## Selection of a crystal with a target effective electron mass from crystals of space group Imm2

This section describes a search among 14 crystals of space group Imm2 for an effective electron mass of 0.20 mₑ, with a tolerance of 0.05 mₑ. Calculations are performed with r2SCAN in VASP, one candidate at a time. The geometries are those obtained from an earlier relaxation with PBE.

The minimum direct gap of each candidate, known from earlier calculations, is listed below.

```
candidate,minimum direct gap (eV)
AlInCu2O4,1.30
SrHfAl2O6,4.52
YSc2In2N5,1.40
Al2In3Sb3P2,0.47
Zn4HgTeSe4,0.80
Ga2B3PN4,1.25
Al6BAs6P,1.22
Si4GeSn,0.51
BaZrAl2O6,3.77
Ga3In2AsP4,1.09
Al2GaSb3,1.15
Al6InAs6P,1.64
B3PN2,0.97
AlGaInP3,1.78
```

For crystals of space group Imm2, it is known from earlier results that a larger minimum direct gap is mostly accompanied by a larger effective electron mass. This trend is used to select the next candidate.

1. A first calculation is made for Ga3In2AsP4, yielding 0.08 mₑ.
2. A larger minimum direct gap is sought in the next candidate because the last result lies below the target. This leads to YSc2In2N5, with 1.40 eV, which gives 0.32 mₑ.
3. A linear estimate from the last two results places the target near a minimum direct gap of 1.25 eV. The closest remaining candidate is Ga2B3PN4, at 1.25 eV, which yields 0.39 mₑ.
4. The calculation of Ga2B3PN4 does not follow the rule of thumb, as the result moved away from the target. Other factors besides the minimum direct gap are thus involved, and the search continues. A smaller minimum direct gap is sought in the next candidate because the last result lies above the target. This leads to Al2GaSb3, with 1.15 eV, which gives 0.16 mₑ.

The target is thereby met within the tolerance, and this crystal is taken as the one looked for.